Which of 10 crystals of space group P4/mmm that contain platinum has a volume per atom of 14.7 Å³, within 0.1 Å³? Candidates are calculated one at a time with MACE-MPA-0 using MACE.

The table below gives the known mean atomic mass of every candidate.

```
candidate  mean atomic mass (u)
ZnPt5As                  159.39
FePt6Si                  156.80
Pt3Ir                    194.37
Fe5Co4Pt                  71.00
Fe6PtSi                   69.78
Fe6CoPt5                 114.12
FeAuPt2                  160.74
Co2NiPt                   92.91
Pt5SiSb                  160.75
CuAgPt2                  140.39
```

The choice of candidate relies on earlier results for crystals of space group P4/mmm that contain platinum. In those results, the volume per atom is mostly larger where the mean atomic mass is higher.

1. The first crystal tried is FeAuPt2, with a volume per atom of 15.5 Å³.
2. This lies above the target. Next is CuAgPt2, whose mean atomic mass is lower, at 140.39 u. Its result is 15.3 Å³.
3. By a straight line through the last two results, the target lies near a mean atomic mass of 79.34 u. The next candidate is Fe5Co4Pt, with 71.00 u. It gives 12.2 Å³.
4. A straight line through the last two results puts the target at a mean atomic mass of about 126.96 u. Of the crystals left, Fe6CoPt5 comes nearest, with 114.12 u. It gives 13.7 Å³.

The search stops with no crystal found. To fit, a crystal would need a mean atomic mass of at least 114.12 u and at most 140.39 u. This follows from the results of four runs and from the rule used to pick candidates. No remaining candidate has such a mean atomic mass. The nearest value came from CuAgPt2, which has 15.3 Å³.